**Crystals that contain oxygen: search for a prescribed band gap**

Calculations with r2SCAN in the unnamed code are carried out on 15 crystals that contain oxygen, one at a time, to find one with a band gap of 2.81 eV, within 0.10 eV.

The table below lists the previously calculated mean nearest-neighbour distance for each of the candidates.

| candidate | structure | mean nearest-neighbour distance (Å) |
|---|---|---|
| Ag5SnPbO6 | P312 | 2.156 |
| NaLaTi2O6 | P4/mmm | 2.082 |
| AlGaSiO5 | Pc | 1.710 |
| CaZnO2 | P3m1 | 2.040 |
| KCa2OsO6 | Fm-3m | 2.130 |
| BaLiScTeO6 | F-43m | 2.089 |
| LaZnSbO | P4/nmm | 2.562 |
| Ge2Sn2TeO | P4mm | 2.711 |
| InCu3O2 | Cmme | 1.910 |
| InAgO | C2/m | 2.156 |
| Li4Co3OF8 | Cm | 1.991 |
| MgGeO2 | P2_1/m | 1.906 |
| Hf4C3O | Cmmm | 2.281 |
| SnSiO3 | P2/c | 1.732 |
| TlAu7O4 | C2/m | 2.079 |

Previous calculations on crystals that contain oxygen show a tendency for the band gap to be smaller when the mean nearest-neighbour distance is larger. This tendency informs the choice of the next candidate.

Starting with Hf4C3O, the result obtained is 0.00 eV.

This is too low, so a crystal with a smaller mean nearest-neighbour distance is chosen next: SnSiO3, with a mean nearest-neighbour distance of 1.732 Å. It gives 2.81 eV.

The value agrees with the target of 2.81 eV within the tolerance, so this crystal is the one being looked for.